At which biaxial strain in the (11-20) plane does the minimum optical phonon frequency of NbB2 (P6/mmm) come to 387.94 cm⁻¹, within 2.00 cm⁻¹? This is determined here with PBEsol calculations carried out in the unnamed code. It should be kept in mind that the runs are restricted to the settings -1, 0, +1 and +2 %.

The search begins at 0 %, where the result is 433.30 cm⁻¹. With the value above the target and only one run available, it is not clear in which direction to proceed, so the setting is tried at +1 % as well. This gives 410.28 cm⁻¹. A linear estimate from the last two points puts the target at roughly +2.0 %. The next run is therefore made at +2 %, the nearest available setting, and gives 386.66 cm⁻¹. This result lies close enough to the target, so no further runs are needed.